At which biaxial strain in the (001) plane does the maximum zone-centre phonon frequency without LO shift of TiFe2Sn (Heusler) reach 302.74 cm⁻¹, within 1.00 cm⁻¹? This is answered with r2SCAN calculations in GPAW 26.7.0. Calculations can be carried out only at the following settings: -2.4, -1.6, -0.8 and 0 %.

The search starts at 0 %, which gives 279.38 cm⁻¹. With the first run at the end of the available range and its result too low, all remaining candidates lie on one side. −1.6 % is tried next and gives 294.79 cm⁻¹.

Drawing a straight line through the last two results points to about −2.43 %. At −2.4 %, the nearest setting available, the result is 302.15 cm⁻¹. This is within the tolerance of the target, and the search ends.